I want to know at which biaxial strain in the (001) plane the density of SbSeI (Pnma) comes to 5.60 g/cm³, within 0.01 g/cm³. To find out, I run PET-MAD-S 1.6+D3(BJ) calculations in UPET 0.3.1. I can only run the calculation at the following settings: 0, +0.75, +1.5 and +2.25 %.

A run at 0 % comes first, and it yields 5.68 g/cm³. My result is too high at this point. Since stretching a crystal usually lowers its density, the next setting should be +1.5 %. It gives 5.60 g/cm³. With this I have reached 5.60 g/cm³ within the tolerance, after two runs in all.